We search 9 single layers for an effective hole mass of 0.451 mₑ, allowing 0.070 mₑ. The effective hole mass of each candidate is computed separately with PBE in GPAW 26.7.0. Below is the minimum direct gap of each candidate, as obtained in earlier calculations.

| candidate | minimum direct gap (eV) |
|---|---|
| Hf2SeS3 | 1.02 |
| InSnBiTe4 | 0.66 |
| PbCl2 | 3.64 |
| Ga3P2N | 0.82 |
| PbBr2 | 3.15 |
| ZrSn2Se3S3 | 0.91 |
| SbI3 | 2.36 |
| YInSe2Cl2 | 2.46 |
| InI | 2.14 |

In earlier results for single layers, the minimum direct gap and the effective hole mass mostly rose together, with a larger minimum direct gap matching a larger effective hole mass. This informs which candidate comes next.

1. The calculation for PbCl2, the first candidate, yields an effective hole mass of 1.926 mₑ.
2. Since the value is above the target, we turn to InI, with a smaller minimum direct gap of 2.14 eV. It returns 0.288 mₑ.
3. Linear estimate from the last two results: a minimum direct gap of about 2.29 eV. The nearest remaining candidate, SbI3 at 2.36 eV, gives 1.718 mₑ.

The search ends without a match. From the results so far and the rule that guided the search, the wanted crystal should have a minimum direct gap between 2.14 eV and 2.36 eV, but none of the untried candidates lies in that range. The closest result was that of InI, at 0.288 mₑ.